Target: a density of 8.0 g/cm³, within 0.1 g/cm³, among 8 crystals that contain scandium. Calculations run one candidate at a time, with SevenNet-l3i5 in SevenNet. Candidates with their known mean atomic mass:

```
candidate  structure  mean atomic mass (u)
La2LuScO6      P-6m2                 59.37
YSc2InN4       I-4m2                 43.71
LuScAl2O6      I-42m                 36.99
LiScCu2O4     P4/mmm                 30.37
YSc6AlN8          Pm                 31.11
ScPb2BiO6       Amm2                 76.43
ScAlN2        P4/mmm                 24.99
ScB4As5          R3m                 46.28
```

Earlier results for crystals that contain scandium show that those with a higher mean atomic mass mostly have a higher density. This guides the choice.

First candidate: YSc2InN4, with a density of 5.7 g/cm³. To raise the result, the next crystal has a higher mean atomic mass: ScPb2BiO6, at 76.43 u. Its calculation gives 8.3 g/cm³. That is too high, so the next candidate should have a lower mean atomic mass: La2LuScO6, with 59.37 u, which gives 6.3 g/cm³. Nothing found after three runs. Going by the results and the search rule, the mean atomic mass sought lies between 59.37 u and 76.43 u. No remaining candidate sits in that interval. The nearest result was that of ScPb2BiO6, 8.3 g/cm³.